Targeting a prescribed density of Hf4C3N (R-3m) via the biaxial strain in the (0001) plane

Calculations with PBE (VASP) are used to find the biaxial strain in the (0001) plane that brings the density of Hf4C3N (R-3m) to 12.742 g/cm³, within 0.010 g/cm³. Calculations are available only at the following settings: -0.5, 0, +0.5 and +1 %.

Starting at 0 %, the calculation returns 12.834 g/cm³.
It is known that stretching a crystal usually lowers its density. As the value so far is too high, the search moves to +1 %, which gives 12.644 g/cm³.
A straight line through the last two runs reaches the target at about +0.48 %. The nearest available setting, +0.5 %, gives 12.738 g/cm³.
This agrees with the target within the tolerance. The search ends after three runs.